Using MACE-MPA-0 in MACE 0.3.16, we calculated the shear modulus of one candidate at a time, looking among 12 crystals that contain tin for a value of 102 GPa within 4 GPa.

Each candidate's mean nearest-neighbour distance had been calculated earlier. The values were as follows.

| candidate | structure | mean nearest-neighbour distance (Å) |
|---|---|---|
| Ba3ZrSn2O9 | P4/mmm | 2.2690 |
| Hf4TiSiGeSnO16 | Pmmm | 1.9425 |
| Au10SnBi | C2 | 2.9205 |
| NiCuSn | I4mm | 2.6110 |
| SiGeSn2O8 | Pm | 1.9182 |
| Mn3Cu3Sn2 | P-3m1 | 2.6358 |
| GeSn2N4 | P2_1/m | 1.9321 |
| Ge3Sn2Pb3 | P3m1 | 2.7307 |
| Zr2SiSnO8 | P-1 | 1.9271 |
| MgZnSnO4 | Pmma | 2.0187 |
| InNi2Sn | Heusler | 2.7390 |
| Cd2SiSnN4 | Pc | 1.9693 |

Among crystals that contain tin, earlier results showed that the shear modulus was mostly lower where the mean nearest-neighbour distance was larger. The search followed this trend.

We began with Mn3Cu3Sn2 and obtained 37 GPa.

Since the value was below the target, the search moved to a smaller mean nearest-neighbour distance with GeSn2N4, at 1.9321 Å, which gave 35 GPa.

Against expectation, GeSn2N4 took the result further from the target. This showed that more than mean nearest-neighbour distance was involved, and the search continued. Since the value was below the target, the search moved to a smaller mean nearest-neighbour distance with SiGeSn2O8, at 1.9182 Å, which gave 109 GPa.

Being too high, the result led to the choice of Zr2SiSnO8, a crystal with a larger mean nearest-neighbour distance of 1.9271 Å, which yielded 99 GPa.

This crystal met the target within the tolerance, and the search ended after four runs.